Here the goal is a mean nearest-neighbour distance of 2.1817 Å for SrLiN (P4_2/mmc), within 0.0020 Å, and the setting to vary is share of Sr replaced by Pb. All runs use PET-OMat-S in UPET 0.3.1. Keep in mind that calculations could only be done for 0, 25, 50, 75 and 100 %.

A first run at 50 % yields 2.1692 Å.

That is too low, and one run doesn't show which way to go, so the second run is at 75 %. It gives 2.1666 Å.

Since the result got worse, the next try is on the opposite side, at 0 %, with 2.1964 Å.

The target lies between the results at 0 % and 50 %, so the next run is at 25 %, in between. It gives 2.1805 Å.

Close enough: the result is within tolerance, and four runs were needed in total.

Between the runs, an interpolation puts exactly 2.1817 Å at roughly 23.1 %.